Which strain along [100] under uniaxial stress gives Ba3Ti2SnO9 (Cmmm) a mean nearest-neighbour distance of 2.1591 Å, within 0.0007 Å? Runs with r2SCAN in VASP 6.6.1 settle this. We may carry out runs at -2.4, -1.2, 0, +1.2 and +2.4 % and at no intermediate or additional settings.

Starting at -2.4 %, the calculation gives 2.1479 Å.

At present the value is too low. It is known that stretching a crystal usually moves its atoms apart, so the search moves to 0 %. This gives 2.1566 Å.

A linear estimate from the last two runs puts the target near +0.7 %. We take the closest setting, +1.2 %, and obtain 2.1595 Å.

This meets the target: at +1.2 % the value is 2.1595 Å, against 2.1591 Å, after three runs.